# Share of W replaced by Ta and the lattice parameter b of W5Mo (Cmmm)

The question here is at which share of W replaced by Ta the lattice parameter b of W5Mo (Cmmm) comes within 0.0020 Å of 4.5350 Å. I answered it with PET-OMat-S calculations in UPET. Only the settings 0, 5, 10 and 20 % are open to calculation here.

A first calculation at 0 % gives 4.5017 Å. My first run used a setting at one end of the range, and its value came out too low. That leaves only the settings on one side, so I ran 5 % next. It gives 4.5080 Å. Since the step went the right way but stopped short, I continued to 20 %, which gives 4.5347 Å. With this result the search is finished, after three runs in total.